# In search of the right thickness of a film with (11-20) faces: the electron affinity of Cd2TeSe (P3m1)

Using LDA in VASP 6.6.1, I looked for the thickness of a film with (11-20) faces at which the electron affinity of Cd2TeSe (P3m1) equals 4.13 eV to within 0.03 eV. The settings available to me were limited to 4.4, 6.6, 8.8 and 11 Å.

The first calculation, at 4.4 Å, comes out at 3.72 eV. Because I had started at an extreme setting and fallen short, there was only one direction left to go. I moved to 6.6 Å and obtained 4.12 eV. That is close enough to the target of 4.13 eV, so the search ends after two runs.